The question addressed here is what pressure gives ZnFeCoSi (F-43m) a mean nearest-neighbour distance of 2.4882 Å, to within 0.0020 Å. Each step is a calculation with PBE, carried out in GPAW. The available settings are limited to 0, 3, 6 and 9 GPa.

At 0 GPa, the starting point, the result is 2.5053 Å. The value so far is too high. Since pressure usually brings the atoms closer together, the next run used 6 GPa, which gave 2.4741 Å. A straight line through the last two runs reaches the target at about 3.3 GPa. The nearest available setting is 3 GPa, which gives 2.4889 Å. The value is accepted, being within the tolerance, and the search ends.

All of the runs described above are given in the following table, in the order in which they were made.

```
pressure (GPa)  mean nearest-neighbour distance (Å)
0                                            2.5053
6                                            2.4741
3                                            2.4889
```